**The share of Te replaced by S required for a given density of W3MoTe4Se4 (Pm)**

The aim is to establish the share of Te replaced by S for which the density of W3MoTe4Se4 (Pm) lies within 0.1 g/cm³ of 8.0 g/cm³. To this end, runs at several settings were made with PET-OMat-S+D3(BJ) in UPET 0.3.1. Calculations can be performed only at the following settings: 0, 25, 50, 75 and 100 %.

The search begins at 75 %, where the value obtained is 8.4 g/cm³. The result lies above the target. To establish which way to move, a second run is made at 25 %, yielding 8.9 g/cm³. The last step was in the wrong direction. A run on the opposite side, at 100 %, gives 8.0 g/cm³. The target is reached at 100 %, with 8.0 g/cm³. A total of three runs was needed.

A complete list of the runs, arranged in the order in which they were made, is given below.

```
share replaced (%)  density (g/cm³)
75                              8.4
25                              8.9
100                             8.0
```